**Finding the pressure that gives Co2Ni2Pd (R-3m) the lattice parameter a we want**

We run MACE with MACE-MPA-0 on Co2Ni2Pd (R-3m) and change the pressure until the lattice parameter a lands on 2.5202 Å, within 0.0030 Å. The runs are limited to 0, 5, 10 and 20 GPa, and nothing in between.

Our first try is at 0 GPa, and it comes out at 2.5892 Å. Right now we are too high. Here the physics helps: pressure usually shortens the lattice parameters. That points us to 10 GPa, which gives 2.5514 Å. A straight line through the last two runs hits the target at about 18.3 GPa. The nearest setting we can use is 20 GPa, and it gives 2.5217 Å. This one lands close enough to 2.5202 Å, inside the tolerance, and the search ends.